For NiMo6S8 (R-3), the pressure is varied until the volume per atom is within 0.080 Å³ of 16.951 Å³. All runs use PBEsol in VASP. The permitted settings are 0, 4, 8 and 12 GPa. No other values can be requested.

The search starts at 4 GPa, which gives 16.308 Å³. The current value is too low. Since pressure lowers the volume per atom, the next setting is 0 GPa, which gives 16.986 Å³. That lies within the tolerance, so no further runs are made. Interpolating between the calculated points gives about 0.21 GPa for exactly 16.951 Å³.